**How I found the volume per atom for a chosen band gap in CsH (rock salt)**

I wanted to find the volume per atom at which CsH (rock salt) has a band gap of 1.75 eV, give or take 0.10 eV, and used PBE in VASP 6.6.1 to get there. Keep in mind that I can only compute at 13.026, 24.393, 32.437, 32.5 and 33.277 Å³.

At 32.437 Å³ the first calculation gives 2.31 eV.

The value is above the target, and with a single point I can't tell the direction, so I tried 33.277 Å³ next, which gives 2.34 eV.

Fitting a straight line to the last two points puts the target near 16.757 Å³, so I ran the closest available setting, 13.026 Å³, and got 0.00 eV.

Linearly, the last two runs point to about 28.171 Å³. I used 24.393 Å³, the nearest available setting, which comes out at 1.82 eV.

That meets the target within the tolerance, after four runs.

The table below lists all of these runs in the order I ran them.

```
volume per atom (Å³)  band gap (eV)
32.437                         2.31
33.277                         2.34
13.026                         0.00
24.393                         1.82
```